Which of these 11 crystals that contain hafnium reaches a band gap of 4.4 eV within 0.1 eV? Running them in turn with PBEsol in ABINIT 10.8.3. Geometry came from an earlier relaxation with PBE, not with the method used here. Table of candidates with their known mean atomic mass:

| candidate | mean atomic mass (u) |
|---|---|
| Sr3HfTi2O9 (P4/mmm) | 45.41 |
| HfTiO4 (P-4m2) | 48.39 |
| HfMo (Cmmm) | 137.22 |
| BaSrHf2O6 (Fm-3m) | 67.79 |
| HfPbSbN (P3m1) | 130.36 |
| HfIn2GeO7 (Cm) | 53.89 |
| HfPbSO2 (P4/mmm) | 89.95 |
| HfAl2PbO6 (Imm2) | 53.56 |
| Li2HfO3 (C2/c) | 40.06 |
| HfO2 (fluorite) | 70.16 |
| Hf3N2 (R3m) | 112.70 |

Among crystals that contain hafnium, earlier results link a higher mean atomic mass to a smaller band gap in most cases. The choice follows this. HfIn2GeO7 first. Result: 2.3 eV. Under target, so lower mean atomic mass next. Candidate Li2HfO3, mean atomic mass 40.06 u. Result: 4.4 eV. This is the one. We stop here.